**Which biaxial strain in the (0001) plane gives Ge3N4 (P6_3/m) the right maximum zone-centre phonon frequency without LO shift**

At which biaxial strain in the (0001) plane does Ge3N4 (P6_3/m) reach a maximum zone-centre phonon frequency without LO shift of 905.71 cm⁻¹, within 2.00 cm⁻¹? We answer that by running PBEsol calculations in the unnamed plane-wave code. The runs are limited to -1.5, -0.75, 0, +0.75 and +1.5 %, with nothing in between.

Starting at −0.75 %, we get 901.52 cm⁻¹. The value is below the target, but one run doesn't tell us which way to move. At −1.5 % we get 911.93 cm⁻¹. Neither −1.5 % nor −0.75 % gets within the tolerance of the target, even though 905.71 cm⁻¹ falls between their results and there is no setting in between. Of the two, −0.75 % comes closest, at 901.52 cm⁻¹. Drawing a line between them, we'd expect to reach the target near −1.05 %.